**Identification of a crystal of prescribed volume per atom among crystals that contain zinc**

A volume per atom of 26.84 Å³, within 0.70 Å³, was sought among 13 crystals that contain zinc by calculating one candidate at a time with r2SCAN in VASP.

For all candidates, the mean atomic mass is known in advance, as listed below.

```
candidate     structure  mean atomic mass (u)
ZnCu2GeTe4        I-42m                    97
MgZn3O4          Pmc2_1                    36
HfZnCu2Se4          I-4                    86
Zn3Cd3As4         P-42m                    83
ZnSnS2           P4/mmm                    62
ZnCdHgSe3          Imm2                   103
ZnCdC2N4           R-3m                    32
ZnSiCl6             P-3                    38
CaZn2CdO4          P3m1                    43
ZnCdPb2As4          I-4                   111
CaZnIN              R3m                    62
Zn4Cd4Te5Se3         Pm                    99
Zn3PbTe4          P-43m                   114
```

Among crystals that contain zinc, a higher mean atomic mass has been found in earlier results to go mostly with a larger volume per atom, and the choice of candidates was guided accordingly. For HfZnCu2Se4, the first candidate, the calculation gave 22.93 Å³. A crystal with a higher mean atomic mass was needed after this low value, and ZnCdHgSe3, at 103 u, was calculated, giving 26.96 Å³. The calculation for ZnCdHgSe3 gave 26.96 Å³, which satisfies the target of 26.84 Å³, after two runs in total.